Search over pressure for a chosen lattice parameter c in Pt2Si (I4/mmm)

Question: at which pressure does the lattice parameter c of Pt2Si (I4/mmm) reach 5.9257 Å, within 0.0040 Å? Answered by calculations with r2SCAN in VASP. Settings that can be run are limited to 0, 2.5, 5 and 7.5 GPa.

Run 1, at 0 GPa, gives 5.9588 Å.

Value too high at this point. Because pressure usually shortens the lattice parameters, the correction points toward 2.5 GPa. Run at 2.5 GPa: 5.9278 Å. The target was 5.9257 Å, and this result is within tolerance. Done.